Our target is a formation energy of −1.7223 eV/atom, within 0.1000 eV/atom, among 12 crystals that contain zirconium. Candidates are calculated one at a time with r2SCAN in VASP.

Each candidate's mean nearest-neighbour distance is already available from earlier calculations, and we list these values here.

```
candidate   structure  mean nearest-neighbour distance (Å)
Zr3NbO8          Pmmm                                 2.18
ZrTiN2           R-3m                                 2.19
ZrHfSi3            Cc                                 2.57
ZrHfRuN3         P3m1                                 2.20
ZrHfNb2O8          P2                                 2.00
Zr6NiSn2        P-62m                                 2.84
ZrHfN2             C2                                 2.24
Zr3HfS8          R-3m                                 2.56
ScZr5GaTe2       Amm2                                 2.85
ZrTi2NbSi4       Pmm2                                 2.62
ZrHfO4         Pmn2_1                                 2.09
Sr3Zr2RuO9     P4/mmm                                 2.19
```

We are guided by earlier results for crystals that contain zirconium, in which a larger mean nearest-neighbour distance mostly came with a higher formation energy.

We begin with ZrHfO4, whose formation energy comes out at −3.8151 eV/atom.

This is too low, so we turn to a crystal with a larger mean nearest-neighbour distance: ZrHfSi3, whose mean nearest-neighbour distance is 2.57 Å. It gives −0.5635 eV/atom.

The value lies above the target, so we move to ZrHfN2, whose smaller mean nearest-neighbour distance of 2.24 Å should help. It gives −1.9962 eV/atom.

Since the value is too low, the next candidate should have a larger mean nearest-neighbour distance. We chose Zr3HfS8, with 2.56 Å, and found −1.5064 eV/atom.

Our results, together with the rule that guided the search, narrow the mean nearest-neighbour distance of the wanted crystal to a window from 2.24 Å to 2.56 Å. No untried candidate lies in that window, so the search ends here after four runs. The closest result was −1.5064 eV/atom for Zr3HfS8.